# Setting the volume per atom of HfZn2SnO6 (R3) by adjustment of pressure

This memo describes a search for the pressure at which HfZn2SnO6 (R3) has a volume per atom of 11.62 Å³, with a tolerance of 0.04 Å³. The calculations use MACE-MPA-0+D3(BJ) in MACE. Calculations are available only at the following settings: 0, 4, 8 and 16 GPa.

The first run, at 16 GPa, gives 10.75 Å³. With the result too low, the next setting is chosen on the side indicated by physics: pressure lowers the volume per atom. The run at 4 GPa returns 11.36 Å³. A linear estimate from the last two runs places the target near -1.1 GPa. The run is therefore made at 0 GPa, the closest available setting, and gives 11.63 Å³. The result is close enough to the target, and the search stops after three runs.